### Picking from crystals that contain germanium by effective electron mass

Which of these 13 crystals that contain germanium reaches an effective electron mass of 0.56 mₑ within 0.08 mₑ? Running them in turn with LDA in VASP 6.6.1. Band gap of the candidates, from earlier calculations:

```
candidate    structure  band gap (eV)
ZrGeO4            R-3m          1.793
YNbSiGeO8        I-4m2          3.009
SiGe3Se4S4          P1          1.286
Zn4Si3GeAs8        P-4          0.709
K2Ge2Se5          C2/c          1.158
ZnGeN2            R-3m          0.775
HfGeO4            Cmmm          1.633
Si2GeSnO8         Pmmm          2.590
GeSn5N8            I-4          0.473
GaInGeO4           R3m          0.764
Si2GeN4             P1          3.861
ScNbSiGeO8       I-4m2          3.223
Hf2SiGeO8         C2/m          1.602
```

Earlier results on crystals that contain germanium: band gap and effective electron mass mostly rise together. A larger band gap usually means a larger effective electron mass. This guides which candidate to try.

Run 1 is ZrGeO4. Its effective electron mass comes out at 0.93 mₑ. The value is too high. With a smaller band gap of 1.286 eV, SiGe3Se4S4 is next and gives 0.52 mₑ. So this crystal meets the target of 0.56 mₑ. Search finished after two runs.